Finding the right shear strain ε_xy for the energy above the undeformed crystal of BAs (zinc blende)

The question was at which shear strain ε_xy the energy above the undeformed crystal of BAs (zinc blende) reaches 7.8 meV/atom, to within 0.5 meV/atom. I've tried to answer it with r2SCAN calculations in the unnamed plane-wave code. The calculations can only be run at +0.29, +0.57, +0.86, +1.14, +1.43, +1.71 and +2 %.

At +0.57 %, the starting point, the result was 0.9 meV/atom. So far the value had come out too low. As the energy rises as the crystal is deformed further, the sensible next step was +1.43 %, and that run gave 5.5 meV/atom. The last step helped but fell short, so the next run went further, to +1.71 %. The result was 7.9 meV/atom. That falls within the tolerance, so no further runs were needed.